Here is a search problem. For RuAs2 (Pnnm), at which strain along [010] under uniaxial stress does the transverse strain come to -0.26 % within 0.03 %? The runs use PBE in CP2K. Only the settings -1.5, -0.75, +0.75 and +1.5 % are open to us, so we work with these.

The first run, at -0.75 %, gives 0.13 %.

The value so far is too high. Since a crystal that is stretched in one direction usually shrinks across it, the next setting should be +1.5 %. It gives -0.25 %. That is within the tolerance of the target, so no further runs are needed.